We look for the biaxial strain in the (0001) plane at which the density of C (R-3m) equals 2.257 g/cm³, allowing a tolerance of 0.007 g/cm³. The answer comes from calculations with GFN1-xTB in tblite 0.8.0. The runs were limited to -1.6, -0.8, 0, +0.8 and +1.6 %, and any answer has to be chosen from among these settings.

We begin at 0 %, where the calculation gives 2.293 g/cm³. The value so far is too high. Since stretching a crystal usually lowers its density, the next setting to try is +0.8 %, which gives 2.259 g/cm³. This meets the target within the tolerance, and the search stops after two runs.